This search concerns NbWMo5 (Fmm2): which strain along [001] under uniaxial stress gives a transverse strain of 0.299 %, within 0.050 %? Each run is a PBEsol calculation in Quantum ESPRESSO 7.5. We can only run the calculations at -1.6, -0.8, +0.8 and +1.6 %.

First setting: +0.8 %. Result: −0.252 %. Because a crystal that is stretched in one direction usually shrinks across it and the current value is too low, the next setting to try is −1.6 %. This yields 0.542 %. From the last two runs, a linear estimate points to −0.87 %. Rounding to the nearest available setting, we run at −0.8 % and obtain 0.265 %. That result is close enough to the target of 0.299 %, and we stop after three runs.

For reference, here are all the runs from this search, in the order they were carried out:

```
strain (%)  transverse strain (%)
0.8                        −0.252
−1.6                        0.542
−0.8                        0.265
```